Tuning the density of CoPtIrRuSi8 (Pmm2) by biaxial strain in the (001) plane

We want the biaxial strain in the (001) plane at which CoPtIrRuSi8 (Pmm2) has a density of 7.250 g/cm³, to within 0.020 g/cm³. The runs below use PBEsol in the unnamed code. For this question, the choice is limited to -2.4, -1.2, 0, +1.2 and +2.4 %, since those are the only settings at which runs are possible.

At −2.4 %, the result is 7.406 g/cm³. The current value is too high, and stretching a crystal usually lowers its density. This points to 0 % as the next setting. The run gives 7.363 g/cm³. The last change helped but fell short. Pushing on to +1.2 % yields 7.299 g/cm³. From a linear estimate through the last two points, the target should be reached at roughly +2.1 %. Running at the nearest setting, +2.4 %, gives 7.222 g/cm³. Between the neighbouring settings +1.2 % and +2.4 % the result passes through the target of 7.250 g/cm³, but neither setting lands inside the tolerance. The best available is +2.4 %, giving 7.222 g/cm³. A straight-line estimate places the crossing near +2.0 %.